Here we search among 9 films with (001) faces for one with a surface energy of 1.062 J/m², within 0.040 J/m². Each candidate is calculated in turn with PBE+D3(BJ) in CP2K.

Before starting, we gather the mean nearest-neighbour distances of the candidates from earlier calculations, as shown in the table below.

```
candidate    crystal structure    film  mean nearest-neighbour distance (Å)
LaAs(001)            rock salt   9.3 Å                               3.0298
SrS(001)             rock salt  17.9 Å                               2.9921
SrCuO2(001)               Cmcm   7.8 Å                               2.0440
CaSi(001)                 Cmcm   3.9 Å                               2.6808
MgO(001)             rock salt  12.7 Å                               2.1246
AlInO3(001)               C2/m  11.7 Å                               1.8423
CsGaS2(001)               C2/c   8.3 Å                               2.5542
GeSnO4(001)            P-42_1m  12.2 Å                               1.9571
TeO2(001)             P4_32_12   9.3 Å                               1.9512
```

Previous results for films with (001) faces point to a simple trend, in which those with a larger mean nearest-neighbour distance mostly have a lower surface energy. The choice of candidates follows this trend.

SrS(001) goes first, with a surface energy of 0.595 J/m². Since this falls short, the next candidate should have a smaller mean nearest-neighbour distance. We take CaSi(001), with 2.6808 Å, and get 1.087 J/m². Its value matches the target of 1.062 J/m² within the tolerance, so this is the crystal the search was meant to find.